## Finding a crystal with a chosen volume per atom among crystals that contain phosphorus

The target is a volume per atom of 13.6 Å³, within 0.7 Å³, among 12 crystals that contain phosphorus. Calculations with SevenNet-l3i5 in SevenNet were done for one candidate at a time.

The mean atomic mass was already available for all the candidates and is listed below.

| candidate | mean atomic mass (u) |
|---|---|
| In3AsP2 (P3m1) | 80.22 |
| Cs2AuPBr6 (P4/mmm) | 97.32 |
| Ca2SnPBr3 (P4/mmm) | 67.08 |
| NbP (WC type) | 61.94 |
| LuNi4P2 (P4_2/mnm) | 67.38 |
| Ga3Bi2P (Imm2) | 109.68 |
| AlGaIn2P4 (P-4m2) | 56.28 |
| CeP (rock salt) | 85.55 |
| In2SbP (R3m) | 95.59 |
| AlB3P4 (P-43m) | 22.91 |
| Ti2NbP2C (P3m1) | 43.77 |
| Ga4P3N (P-43m) | 48.23 |

Previous results indicate that, for crystals that contain phosphorus, those with a higher mean atomic mass tend to have a larger volume per atom as well. I used this to select the candidates.

The calculation for AlGaIn2P4, the first candidate, gives 23.5 Å³. The value is above the target, so the next candidate has a lower mean atomic mass. This is AlB3P4 (22.91 u), which gives 12.9 Å³. Since this is within the tolerance, the search ended here with the crystal that was being looked for, having needed two runs.